Which of the 10 crystals of space group Cm that contain selenium has a minimum direct gap within 0.050 eV of 0.474 eV? I calculated the candidates in turn with PBE, using GPAW. The formation energy of each candidate is known from earlier calculations and is listed below.

```
candidate    formation energy (eV/atom)
SbAs3Te5Se                       -0.038
GeSnSe2                          -0.322
Hf2Pt2SeS7                       -0.878
ZnPb2Se2S                        -0.520
BiSbTe2Se                        -0.217
CdPbSeS                          -0.510
Zn3Be3Se2S4                      -0.846
Ti2Pt2SeS7                       -0.773
In2Sb2Te5Se                      -0.204
TaNbSe5                          -0.475
```

The choice of the next candidate is guided by earlier results for crystals of space group Cm that contain selenium, in which a higher formation energy mostly coincided with a smaller minimum direct gap.

Starting with Hf2Pt2SeS7, the result is 0.820 eV.

Since the result is above the target, I chose a crystal with a higher formation energy, namely Ti2Pt2SeS7 (-0.773 eV/atom), which gave 0.669 eV.

That is too high, so the next candidate should have a higher formation energy: ZnPb2Se2S, at -0.520 eV/atom. It gave 1.402 eV.

This result for ZnPb2Se2S runs against the expected trend, so the formation energy cannot be relied on entirely. Since the result is above the target, I chose a crystal with a higher formation energy, namely In2Sb2Te5Se (-0.204 eV/atom), which gave 0.502 eV.

This crystal is therefore the one that was sought.